### Rb2O (R-3m) and the thickness of a film with (10-11) faces needed for a target minimum direct gap

We look for the thickness of a film with (10-11) faces that brings the minimum direct gap of Rb2O (R-3m) to 0.41 eV, within 0.01 eV, using PBE calculations in VASP. Each candidate setting must come from this list: 7.3, 10.9, 14.6 and 18.2 Å.

Starting at 18.2 Å, we get 0.32 eV. The search starts at an extreme setting, and the value there is too low. That leaves only one direction to go. Setting 14.6 Å comes next and yields 0.35 eV.

The direction is right, the distance not yet. At 10.9 Å, the value is 0.40 eV. That meets the target of 0.41 eV within the tolerance, so no further runs are needed.

The following table collects each calculation from the text, in the sequence in which it ran.

```
thickness (Å)  minimum direct gap (eV)
18.2                              0.32
14.6                              0.35
10.9                              0.40
```